Finding the strain along [1-100] under uniaxial stress that gives AlGaSbAs (P3m1) a set volume per atom

At which strain along [1-100] under uniaxial stress would the volume per atom of AlGaSbAs (P3m1) come to 25.82 Å³, within 0.01 Å³? We answered this with r2SCAN runs in the unnamed plane-wave code. Runs were possible only at -1, -0.5, 0, +0.5 and +1 %.

The first run, at 0 %, gave 25.88 Å³. The result so far was too high. It is known that stretching a crystal usually gives it more volume, so -1 % was chosen next and gave 25.74 Å³.

A straight line through the last two runs reached the target at about -0.43 %. The nearest available setting was -0.5 %, which gave 25.82 Å³. It was within the tolerance, so the search stopped there.